This section records a search for the strain along [001] under uniaxial stress that brings the band gap of Zr2HfTiO8 (C222) to 3.050 eV, with a tolerance of 0.005 eV. All runs use PBEsol in VASP. Calculations are available only at the following settings: -1.6, -0.8, 0, +0.8 and +1.6 %.

At +0.8 %, the first run yields 2.986 eV. This is too low, and one run does not show which way to move, so a second run is made at +1.6 %. It gives 2.958 eV. A straight line through the last two runs reaches the target at about -1.03 %. The nearest available setting is -0.8 %, which gives 3.031 eV. A linear estimate from the last two runs puts the target at about -1.42 %. The closest setting available is -1.6 %, and it gives 3.051 eV. The result agrees with the target of 3.050 eV within the tolerance, so the search stops here.